### Finding the pressure that gives Cs2TiCl6 (Fm-3m) the wanted lattice parameter a

The question is at which pressure the lattice parameter a of Cs2TiCl6 (Fm-3m) reaches 9.87 Å, within 0.04 Å. I answer it with PBEsol calculations in VASP. For this check, calculations are possible at 0, 1.5, 3, 4.5 and 6 GPa only, and I cannot add intermediate settings.

My first setting was 0 GPa, which gives 10.18 Å. It is known that pressure usually shortens the lattice parameters. The value I have is too high, so I stepped to 1.5 GPa on the appropriate side and obtained 9.87 Å. This value is acceptable, and I stopped the search.